Which of 12 crystals that contain aluminium has an effective electron mass of 0.597 mₑ, within 0.020 mₑ? To find out, I calculated the effective electron mass with MS2 in GPAW for one candidate after another. The structures used here had already been relaxed with PBEsol. Earlier calculations give the minimum direct gap for all candidates. I list them below.

```
candidate,structure,minimum direct gap (eV)
Al3As2P,P3m1,2.8
Ga3AlAs4,Pmm2,1.3
AlGa2As3,Cm,1.2
Ga3AlN4,P-43m,2.5
KAlF4,Cmmm,7.2
Al3AsP2,P3m1,2.9
AlCoO3,R-3,2.7
LiAlF4,Cmmm,8.1
Al2AsP,R3m,2.6
Al8As5P3,Pm,1.7
ScAlInN3,P3m1,2.6
Al2GaInSbAsP2,Pm,0.7
```

For crystals that contain aluminium, the earlier data suggest a pattern: the minimum direct gap and the effective electron mass mostly rise together. So when I needed a larger effective electron mass, I looked at candidates with a larger minimum direct gap.

For the first candidate, Ga3AlN4, I obtained 0.199 mₑ. That is too low, so I moved to a crystal with a larger minimum direct gap: Al3AsP2, at 2.9 eV. It gave 0.326 mₑ. Since the result was too low, the next candidate needed a larger minimum direct gap. I chose KAlF4, with 7.2 eV, and got 0.574 mₑ. Following a straight line through the last two results leads to a minimum direct gap of about 7.6 eV. I ran LiAlF4, the nearest remaining candidate at 8.1 eV, and obtained 0.596 mₑ. With this result within the tolerance, the search is over after four runs, and this is the crystal I was after.